### Search over share of Al replaced by In for a set band gap of AlN (rock salt)

At what share of Al replaced by In does the band gap of AlN (rock salt) reach 1.091 eV, within 0.200 eV? To be settled by r2SCAN calculations in VASP 6.6.1. Structures were relaxed beforehand with PBEsol. The available settings are 0, 25, 50, 75 and 100 %. No runs are possible between or beyond them.

Began at 0 % and got 5.474 eV. An end setting was used first and its value is too high. Only one side is left to search, and 25 % comes next, with 2.708 eV.

Drawing a straight line through the last two points puts the target near 40 %. The closest setting on offer is 50 %. Result: 1.894 eV. A straight line through the last two runs reaches the target at about 75 %. Nearest available setting is 75 %, which gives 1.097 eV. This is close enough to 1.091 eV, so the search ends here, after four runs.